Picking one of the crystals that contain arsenic by its longitudinal speed of sound

Our goal is a crystal with a longitudinal speed of sound of 3.54 km/s, within 0.10 km/s, among 13 crystals that contain arsenic. With PET-OMAD-S in UPET, we calculate one candidate at a time until we find one.

The following table shows the known mean atomic mass of all candidates.

| candidate | mean atomic mass (u) |
|---|---|
| Ga4SbAs2P (I-42m) | 72.7 |
| GaIn5As6 (P31m) | 91.1 |
| Al3Sb2As (I-4m2) | 66.6 |
| Al2BAsP2 (I-4m2) | 33.6 |
| Zn2Si2AsP3 (C2) | 44.3 |
| Ag3AsS4 (I-42m) | 65.8 |
| In2AsP (Imma) | 83.9 |
| Al4In4Sb7As (Fmm2) | 93.4 |
| In2SbAs (Pmm2) | 106.6 |
| Sr3Zn6Sb3As2P (P31m) | 80.1 |
| Al2GaSbAs2 (Cm) | 65.9 |
| K4Na4Si3GeAs8 (C2) | 50.2 |
| Ca2As (I4/mmm) | 51.7 |

Earlier results for crystals that contain arsenic show that those with a higher mean atomic mass mostly have a lower longitudinal speed of sound, and we use this to guide the choice of candidates. Our first choice is Ca2As. Its longitudinal speed of sound is 5.06 km/s. Since we are above the target, the next candidate should have a higher mean atomic mass. We choose Sr3Zn6Sb3As2P, whose mean atomic mass is 80.1 u, and get 3.80 km/s. A straight line through the last two results puts the target at a mean atomic mass of about 86.0 u. Of the candidates left, In2AsP is closest, at 83.9 u. It gives 4.13 km/s. The rule of thumb fails for In2AsP, whose result lies further from the target than before. The mean atomic mass alone does not settle the matter, and we carry on. Because the value is above the target, we look for a higher mean atomic mass and take Al4In4Sb7As (93.4 u). Its result is 3.95 km/s. Too high. A crystal with a higher mean atomic mass should bring us closer, so we try In2SbAs with 106.6 u, which gives 3.60 km/s. So In2SbAs is the crystal we were looking for, with a value of 3.60 km/s, found after five runs.